# Selecting a crystal with a target minimum direct gap from crystals of three elements

We searched 12 crystals of three elements for a crystal whose minimum direct gap equals 3.447 eV to within 0.070 eV, calculating one candidate at a time with HSE06 in the unnamed code. Before the properties were calculated, each structure had been relaxed at the rVV10 level. Known values of the mean atomic mass for all candidates were as follows.

```
candidate  structure  mean atomic mass (u)
Sc2TeSe2        R-3m                 75.09
W4Te7Se         P3m1                142.29
Hf3SnS8        P-3m1                 75.89
WMoO6           Amm2                 46.97
MoSnS4         P-6m2                 57.15
HfSn4S10       P-3m1                 64.93
BSbN2           C2/m                 40.15
Sc2SnTe4        R-3m                102.72
AlB2N3           R32                 15.10
WMo3Te8        P-6m2                124.37
ZrHf3S8        P-3m1                 73.60
Mo3Te5Se          R3                111.65
```

The choice was guided by earlier results for crystals of three elements, in which a higher mean atomic mass mostly went with a smaller minimum direct gap.

The initial candidate, ZrHf3S8, gave a minimum direct gap of 2.315 eV.

The value was below the target. A crystal with a lower mean atomic mass, AlB2N3 at 15.10 u, was calculated next and yielded 3.478 eV.

With this result, the crystal that was looked for had been found.